Unnamed-code calculations with PBE+D3(BJ) guide the search. The target is a volume per atom of 32.136 Å³ for Te (P3_221), within 0.010 Å³. We vary the strain along [1-100] under uniaxial stress. The runs exist for -1, -0.5, 0, +0.5 and +1 %, and for no other settings.

At 0 % the calculation gives 32.103 Å³. Physics points the way here: stretching a crystal usually gives it more volume. With the value too low, we pick +1 %. The result is 32.250 Å³.

The results at 0 % and +1 % bracket the target. The next run, at +0.5 %, lies between them and yields 32.173 Å³. We find no suitable setting. The target of 32.136 Å³ falls between the results for the neighbouring settings 0 % and +0.5 %. Both lie outside the tolerance. Of the two, 0 % comes closest with 32.103 Å³. Interpolating in a straight line, we estimate the target at about +0.24 %.

Each run from the steps above has one row in the table. The rows follow the order of the runs.

| strain (%) | volume per atom (Å³) |
|---|---|
| 0 | 32.103 |
| 1 | 32.250 |
| 0.5 | 32.173 |